The goal here is to find the share of N replaced by C at which TaN (WC type) has a density of states near the Fermi level of 0.74 states/eV per atom, within 0.03 states/eV per atom. We answer this with PBEsol, using VASP. Calculations are available at 0, 33.3, 66.7 and 100 % and at no other settings.

At 66.7 %, the first run gives a value of 0.61 states/eV per atom.

We are below the target, but one run cannot tell us the direction. A second run at 0 % gives 0.06 states/eV per atom.

The last step went the wrong way. So the next run is on the other side, at 100 %, and gives 0.74 states/eV per atom.

Since this is close enough to 0.74 states/eV per atom, the search is complete.